Among 12 crystals of space group Cm, a crystal with a volume per atom of 12.83 Å³, within 0.60 Å³, is sought. Each candidate is calculated in turn with PBE using the unnamed plane-wave code.

For every candidate, the mean atomic mass is known in advance, as listed here.

```
candidate,mean atomic mass (u)
Si3Bi2TeSe2,98
Al3B2N5,17
MgS,28
C,12
Zn7BeO8,37
HfSn3O8,55
ScAlN2,25
Sn2PbS3,90
GeSb2Te4,118
YAl3N4,28
Al8N7,21
NiPdIrWMo,127
```

In earlier results for crystals of space group Cm, the volume per atom is mostly larger when the mean atomic mass is higher. This relation is used to select the next candidate. First, GeSb2Te4 is calculated. Its volume per atom is 32.29 Å³. This is above the target, so the next candidate has a lower mean atomic mass: Al3B2N5, with a mean atomic mass of 17 u. It gives 12.41 Å³. This lies inside the tolerance, which identifies this crystal as the one sought.